## Which of the point defects in crystals that contain silicon reaches the wanted substitution energy?

Among 12 point defects in crystals that contain silicon, we look for a substitution energy of 2.543 eV within 0.200 eV, running PBEsol calculations in VASP 6.6.1 for one candidate at a time.

Earlier calculations provide the change in volume per atom of each candidate, listed below.

| candidate | crystal structure | defect | change in volume (%) |
|---|---|---|---|
| SnSiO4 | P2_1 | P-doped, cell of 24 atoms | 6.918 |
| Si11Ge5 | Pm | Sb-doped, cell of 32 atoms | 1.116 |
| CaNi2Si | P6_3/mmc | Cu-doped, cell of 32 atoms | 0.385 |
| TaSiAs | P4/nmm | Ge-doped, cell of 24 atoms | 0.585 |
| Hg6Si2O7 | C2/m | Ge-doped, cell of 30 atoms | 1.439 |
| CoNiSi2 | Pmmm | Al-doped, −3.6% biaxial strain in the (100) plane, cell of 32 atoms | 3.574 |
| HfCo2Si2 | I4/mmm | Ni-doped, cell of 25 atoms | 0.179 |
| SiC | P6_3mc | Mn-doped, cell of 32 atoms | 0.535 |
| Si3GeO8 | Immm | Al-doped, cell of 36 atoms | 1.177 |
| TiSiC2 | P3m1 | V-doped, cell of 48 atoms | −0.611 |
| Co8Si7Ge | R3 | Au-doped, cell of 32 atoms | 2.774 |
| SiGeO4 | Cmmm | N-doped, cell of 24 atoms | 0.793 |

For point defects in crystals that contain silicon, earlier results show that the substitution energy mostly rises with the change in volume per atom, with a larger change in volume per atom giving a higher substitution energy. This steers the search. The first candidate is Ge-doped TaSiAs, and its substitution energy comes out at 0.540 eV. The result is too low, so we move to a crystal with a larger change in volume per atom: Au-doped Co8Si7Ge, with 2.774 %. It gives 2.645 eV. With this result the crystal matches 2.543 eV, and the search stops after two runs.